Which biaxial strain in the (001) plane gives CdHg2Te3 (Imm2) a volume per atom of 33.072 Å³, within 0.070 Å³? Calculations with Stillinger-Weber in LAMMPS 22 Jul 2025 will tell us. The runs available to us cover -2.4, -1.2, 0, +1.2 and +2.4 %, and nothing in between.

The first run, at +1.2 %, gives 34.124 Å³.

With the value too high, and given that stretching a crystal usually gives it more volume, the next setting to try is 0 %. It gives 33.792 Å³.

If the change were linear, the target would be at about −2.6 %. Nearest to that is −2.4 %, and the run there gives 33.101 Å³.

That is within the tolerance, so we stop.